A crystal with a chosen maximum zone-centre phonon frequency without LO shift among crystals of space group R-3m

For 10 crystals of space group R-3m I look for a maximum zone-centre phonon frequency without LO shift of 224.60 cm⁻¹, allowing 8.00 cm⁻¹. The maximum zone-centre phonon frequency without LO shift is calculated in CP2K 2026.2 with PBE+D3, one candidate after another. I list the mean nearest-neighbour distance of each candidate as found in earlier calculations.

| candidate | mean nearest-neighbour distance (Å) |
|---|---|
| LiSbS2 | 2.709 |
| Al2TeSe2 | 2.581 |
| Bi2Te3 | 3.130 |
| Sb | 2.950 |
| SiC | 1.756 |
| K4HgAs2 | 3.013 |
| Bi2S3 | 2.806 |
| LiSbSe2 | 2.826 |
| In2Se3 | 2.737 |
| LiSbTe2 | 3.019 |

I choose candidates with the help of earlier results for crystals of space group R-3m: in these, the mean nearest-neighbour distance and the maximum zone-centre phonon frequency without LO shift mostly move in opposite directions, so a larger mean nearest-neighbour distance points to a lower maximum zone-centre phonon frequency without LO shift.

1. Bi2Te3 comes first and gives 140.44 cm⁻¹.
2. The result stays under the target, so the next candidate should have a smaller mean nearest-neighbour distance. For K4HgAs2, with 3.013 Å, I get 220.97 cm⁻¹.

The search is complete after two runs, since this is the crystal sought.